## Transverse strain of BN (zinc blende) as a function of strain along [110] under uniaxial stress

At which strain along [110] under uniaxial stress does the transverse strain of BN (zinc blende) reach -0.129 %, within 0.030 %? Calculations with TPSS in VASP answer this. Values are available at -2.4, -1.2, +1.2 and +2.4 %. Other settings have no entries.

The first run, at -2.4 %, gives 0.260 %. The last value was too high. It is known that a crystal that is stretched in one direction usually shrinks across it. The next run therefore uses -1.2 %, and the result is 0.133 %.

A linear estimate from the last two runs gives about +1.3 %. We run at the nearest setting, +1.2 %, and get -0.124 %. That is within the tolerance. In total the search took three runs.

Below is the full list of runs, in the order they were made.

```json
[
  {"strain (%)": -2.4, "transverse strain (%)": 0.260},
  {"strain (%)": -1.2, "transverse strain (%)": 0.133},
  {"strain (%)": 1.2, "transverse strain (%)": -0.124}
]
```